## Crystals that contain sulfur: picking a crystal with the desired minimum direct gap

The question is which of these 11 crystals that contain sulfur has a minimum direct gap of 3.0 eV, within 0.1 eV. The minimum direct gap is calculated with HSE06 in the unnamed plane-wave code, one candidate at a time. These runs start from structures that had already been relaxed with PBE.

For each candidate the mean atomic mass is already available, as listed here.

| candidate | structure | mean atomic mass (u) |
|---|---|---|
| CaTiSO2 | P3m1 | 30 |
| HgPbS2 | I4/mcm | 118 |
| Ca4NbBiS8 | C2/m | 51 |
| ScInTeS2 | Imm2 | 70 |
| Pb2SeS | R-3m | 131 |
| Cu2GeS3 | Cc | 49 |
| Mg7HgSe2S6 | Cm | 45 |
| ZnS | R3m | 49 |
| Mg3TeS2 | P3m1 | 44 |
| ZrTiS4 | P-4m2 | 45 |
| Nb2S5 | C2 | 49 |

Among crystals that contain sulfur, a higher mean atomic mass has mostly gone with a smaller minimum direct gap in earlier results, so the next candidate is chosen accordingly.

The first candidate is Cu2GeS3, with a minimum direct gap of 0.9 eV. That is too low, so the next pick has a lower mean atomic mass: CaTiSO2, with 30 u. It gives 3.0 eV. That is within the tolerance, so this crystal is the one being looked for.